For TiAl (P4/mmm), the question is at which strain along [001] under uniaxial stress the transverse strain reaches −0.256 %, within 0.040 %. Calculations with MACE-MPA-0 in MACE answer it one run at a time. It helps to keep in mind that the calculations cover just -1, -0.5, +0.5 and +1 %, and nothing beyond these settings.

The search opens at −0.5 %, with a result of 0.187 %.

With the current result too high, physics offers a clear hint: a crystal that is stretched in one direction usually shrinks across it. Following that hint, the search moves to +1 %, which gives −0.362 %.

If the result changed in a straight line, the target would lie at about +0.71 %. The run at +0.5 %, the nearest available setting, gives −0.182 %.

No available setting hits the target. The neighbouring settings +0.5 % and +1 % bracket −0.256 %, yet both results miss it by more than the tolerance allows. The nearest is +0.5 %, which gives −0.182 %, and a linear estimate between them places the target at roughly +0.71 %.